**Finding the pressure that gives CaHfFe2O6 (R32) the wanted density**

We searched for the pressure that brings the density of CaHfFe2O6 (R32) to 7.061 g/cm³ within 0.010 g/cm³, calculating each setting with PBEsol in VASP. The available runs are restricted to 0, 1.5, 3 and 6 GPa, and intermediate settings were not computed.

The search began at 0 GPa, where the value is 6.960 g/cm³. So far the result is too low. Because pressure raises the density, the search continued with 3 GPa and obtained 7.086 g/cm³. Since the results at 0 GPa and 3 GPa bracket the target, the next run was at 1.5 GPa, in between. It gives 7.023 g/cm³. None of the available settings gives a result within the tolerance of the target. The target, 7.061 g/cm³, sits between the results at the adjacent settings 1.5 GPa and 3 GPa. The closer one is 3 GPa, at 7.086 g/cm³, and linear interpolation places the target at roughly 2.4 GPa.